### Biaxial strain in the (0001) plane required for a given band gap of Mo2TeSe3 (P3m1)

This section determines the biaxial strain in the (0001) plane for which the band gap of Mo2TeSe3 (P3m1) is 0.480 eV within 0.005 eV. All runs use LDA in GPAW 26.7.0. Structural relaxation had been carried out beforehand with PBE+D3(BJ). Runs are available at -1.6, -0.8, 0, +0.8 and +1.6 % and at no intermediate or further settings.

At 0 %, the first calculation gives 0.523 eV.

Because the value is too high and one point does not give the direction, the next run is at -1.6 %. The result is 0.575 eV.

The straight line through the two most recent results crosses the target at about +1.32 %. At +1.6 %, the nearest setting available, the result is 0.482 eV.

The result is within the tolerance, which ends the search. In total, three runs were needed.